For ZnHgSeS (P3m1), I'm looking for the thickness of a film with (11-20) faces that gives an electron affinity of 4.18 eV ± 0.04 eV, using PBEsol in CP2K. The settings we could run are 4, 6.1, 8.1 and 10.1 Å. Nothing in between was computed.

Starting point 6.1 Å, result 4.00 eV. Below target. To see which way to go, the next run is at 4 Å, with 3.58 eV.

The last step went the wrong way, so next is 8.1 Å, on the other side. It gives 4.19 eV. That meets the target of 4.18 eV within the tolerance. The search is finished.